**Crystals that contain indium: selection by band gap**

Goal: a band gap of 5.51 eV, within 0.10 eV, among 12 crystals that contain indium. Method HSE06, program unnamed, one crystal per run. Before the runs, all structures had been relaxed with PBEsol.

Listed below: candidates and mean atomic mass (known beforehand).

```
candidate      structure  mean atomic mass (u)
BaIn2             P4/nmm                122.32
Al3InO6               R3                 29.18
InCuO2              R-3m                 52.59
In2CO               P3m1                 64.41
Al2GaInSe6            Cm                 71.23
AlInSbAs            P3m1                 84.62
AlGaIn2Cd2O8         R3m                 48.51
ScAlIn4As2N4        P3m1                 61.42
Al2GaInS5O            P1                 41.48
GaIn3N4              R3m                 58.78
Y3ScGa4In4N12       P3m1                 50.75
In4I2BrCl             Cm                103.55
```

Guide for the search: in earlier results for crystals that contain indium, band gap mostly falls as mean atomic mass rises, a higher mean atomic mass going with a smaller band gap.

Run 1, Al2GaInS5O: band gap 2.50 eV. Below target, so lower mean atomic mass next: Al3InO6, mean atomic mass 29.18 u, gives 5.47 eV. Al3InO6 reaches 5.47 eV, which meets the target. Two runs in total.